# Which of the crystals that contain nitrogen has the Young's modulus we want

We're looking through 14 crystals that contain nitrogen for a Young's modulus of 86.64 GPa, with a tolerance of 10.00 GPa. The Young's modulus of each candidate is calculated with PET-OMat-S in UPET as we go.

Earlier calculations have the formation energy for all the candidates, listed below.

\begin{tabular}{lr}
\hline
candidate & formation energy (eV/atom) \\
\hline
Si5SnN8 (R-3m) & -0.65 \\
V5CN4 (I4/m) & -0.94 \\
YAl2InN4 (P-42m) & -0.96 \\
HfCrN2 (P-3m1) & -0.93 \\
Ga4SbAs2N (Pm) & -0.13 \\
Zr5CN4 (R-3m) & -1.66 \\
ZrTaCN (P4/mmm) & -1.17 \\
Zr4TiN5 (R-3m) & -1.78 \\
Zr3Ge3N8 (R-3m) & -0.60 \\
Ti4NbN5 (R-3m) & -1.61 \\
Al2GaIn3N6 (C2/m) & -0.19 \\
Al3B3PN5 (P3m1) & -0.86 \\
Hf4NbN5 (Immm) & -1.65 \\
NbSi3N4 (Pm-3m) & 0.17 \\
\hline
\end{tabular}

We can lean on earlier results here. For crystals that contain nitrogen, a higher formation energy mostly comes with a lower Young's modulus. We start with Zr3Ge3N8, whose Young's modulus comes out as 172.96 GPa. The value is too high. A crystal with a higher formation energy is taken next, Ga4SbAs2N (-0.13 eV/atom), and gives 92.44 GPa. So this is the crystal we were looking for.